Finding the pressure that gives SrSe (rock salt) a specified lattice parameter a

This problem asks for the pressure that brings the lattice parameter a of SrSe (rock salt) to 6.190 Å, within 0.008 Å. Each run is an r2SCAN calculation in VASP. Only the settings 0, 1, 2 and 4 GPa are available for the runs.

The search begins at 0 GPa, where the result is 6.277 Å.

It is known that pressure usually shortens the lattice parameters. As the value so far is too high, the next setting lies on the side this indicates, and the run at 1 GPa gives 6.233 Å.

A linear estimate from the last two results places the target at about 2.0 GPa. The closest setting available, 2 GPa, gives 6.193 Å.

The target is thus met within the tolerance, and the search concludes after three runs.